Using PBEsol in GPAW 26.7.0, I searched for the biaxial strain in the (100) plane at which ZrWO5 (Pm) has a mean nearest-neighbour distance of 1.8731 Å, within 0.0010 Å. I can only run the calculation at the following settings: -4.5, -3, -1.5 and 0 %.

My first run was at 0 %, and the result is 1.8892 Å.
So far the value is too high. Since stretching a crystal usually moves its atoms apart, I moved to -3 %, which gives 1.8729 Å.
With this result the search is finished, after two runs in total.
Between the runs, an interpolation puts exactly 1.8731 Å at about -2.96 %.